Which of the crystals of space group P-4m2 has the wanted maximum atomic spin moment

The task is to find, among 9 crystals of space group P-4m2, one whose maximum atomic spin moment is 1.03 μB within 0.08 μB. The maximum atomic spin moment comes from PBE calculations in GPAW, run for one candidate at a time. The table lists the volume per atom for each candidate, as obtained in earlier calculations.

\begin{tabular}{lr}
\hline
candidate & volume per atom (Å³) \\
\hline
Li2VS2 & 18.7 \\
Li2FeTe2 & 25.8 \\
MnHgTe2 & 33.9 \\
MgMnTe2 & 32.5 \\
Li2VTe2 & 26.7 \\
RbScFeN2 & 19.4 \\
Li2CrTe2 & 26.4 \\
HfVO4 & 10.5 \\
Li2VSe2 & 21.6 \\
\hline
\end{tabular}

Among crystals of space group P-4m2, a larger volume per atom has mostly gone with a larger maximum atomic spin moment in earlier results, so the next candidate is chosen accordingly.

For MnHgTe2, the first candidate, the result is 4.14 μB.

The result is above the target, so I moved to a crystal with a smaller volume per atom, namely HfVO4 at 10.5 Å³. It gives 1.04 μB.

This is close enough to 1.03 μB, and the search ends here after two runs.